# Finding the biaxial strain in the (010) plane that gives ThOs2B2 (Fddd) a desired maximum zone-centre phonon frequency without LO shift

For ThOs2B2 (Fddd), we searched for the biaxial strain in the (010) plane that brings the maximum zone-centre phonon frequency without LO shift to 780.3 cm⁻¹, allowing a deviation of 1.0 cm⁻¹, using SevenNet-l3i5 as implemented in SevenNet 0.13.0. Runs are available at 0, +0.5, +1 and +1.5 % and at no other settings.

Beginning at 0 %, we find 800.5 cm⁻¹.

Because the first run was already at a limit of the range and came out too high, the remaining choices all fall on one side. +0.5 % was next in line and produced 793.4 cm⁻¹.

A straight line through the last two runs reaches the target at about +1.42 %. The nearest available setting is +1.5 %, which gives 779.9 cm⁻¹.

That result lies within the tolerance, and no further runs were needed. The search took three runs in total.